### Selecting from crystals of space group P3m1 by transverse speed of sound

The question is which of 13 crystals of space group P3m1 has a transverse speed of sound of 5.307 km/s to within 0.200 km/s. The transverse speed of sound is obtained candidate by candidate from LDA calculations in VASP. We begin from the mean nearest-neighbour distances obtained in earlier calculations, shown for each candidate in the table that follows.

```
candidate   mean nearest-neighbour distance (Å)
CaZrO3                                    2.123
Zn2TeSe                                   2.465
Hg6TeSe3S2                                2.594
Ga3SbAsP                                  2.415
TiSi3C4                                   1.892
LuYO3                                     2.206
GaInN2                                    1.993
ScAlGaN3                                  2.089
Cd2TeSe                                   2.654
Al2SbAs                                   2.516
Ga2AsP                                    2.370
CaZnO2                                    2.003
Si7PbC8                                   1.889
```

Among crystals of space group P3m1, a larger mean nearest-neighbour distance has mostly gone together with a lower transverse speed of sound in earlier results. This trend, which we apply only within crystals of space group P3m1, guides our choice.

CaZrO3 is calculated first, and its transverse speed of sound is 3.127 km/s. The result is too low, so we pick TiSi3C4, which has a smaller mean nearest-neighbour distance of 1.892 Å. Its calculation gives 5.409 km/s. We have therefore found the crystal in question and can stop here.